# Matching a wanted estimated Vickers hardness within crystals of space group R3m

The estimated Vickers hardness of 15 crystals of space group R3m is to be calculated with PET-OMAD-S in UPET 0.3.1, one candidate at a time, until one meets 3.5 GPa within 0.2 GPa. Values of the bulk modulus from earlier calculations are available for all candidates and appear in the table that follows.

```
candidate    bulk modulus (GPa)
Al3InAs4                     63
Al4As2PN                     86
Ga2In5Sb7                    42
Si7Ge                        85
GaInAs2                      57
Al3In2As2P3                  69
GaAl3As4                     66
AlGa2In2Sb5                  43
AlIn4N5                     140
Al7As5P2                     72
Si9Ge                        86
Al2SbP                       64
B5SbAsP3                    141
Al4Sb3As                     54
In4SbP3                      56
```

For crystals of space group R3m, earlier results indicate that the estimated Vickers hardness is mostly higher where the bulk modulus is higher, and the search made use of this.

We begin with Al3In2As2P3, which gives 5.0 GPa.

This is too high, so a crystal with a lower bulk modulus comes next: Al4Sb3As, whose bulk modulus is 54 GPa. It gives 4.4 GPa.

With the result too high, the search moves to AlGa2In2Sb5, whose bulk modulus of 43 GPa is lower, and obtains 3.5 GPa.

The search thus ends with this crystal as the one that was sought.